## SiGe2Sn (P3m1): biaxial strain in the (0001) plane required for a given strain normal to the plane

The aim was to find the biaxial strain in the (0001) plane at which the strain normal to the plane of SiGe2Sn (P3m1) reached 0.8 %, within 0.1 %. This was determined by calculations with PBEsol in Quantum ESPRESSO 7.5. Calculations could be carried out only at -1.5, -0.75, +0.75 and +1.5 %.

The first run, at +1.5 %, gave -0.5 %. The result up to this point was too low. Because a crystal that is stretched in a plane usually gets thinner across it, the setting was changed to +0.75 %. This gave -0.2 %. From the last two runs, a linear estimate placed the target at roughly -1.75 %. The nearest setting available was -1.5 %, which gave 0.8 %. This was within the tolerance, and the search ended.